Looking for the share of Ag replaced by Cu that puts the mean nearest-neighbour distance of InNi2Ag (P-6m2) at 2.5308 Å to within 0.0050 Å, using r2SCAN calculations in VASP 6.6.1. The available settings are limited to 0, 33.3, 66.7 and 100 %, and the answer must be sought among these.

The first run, at 0 %, gives 2.5742 Å.
Since the first run already used an extreme setting and its value was too high, the search can only move one way. 33.3 % is next and gives 2.5341 Å.
That is within the tolerance, so the search stops here after two runs.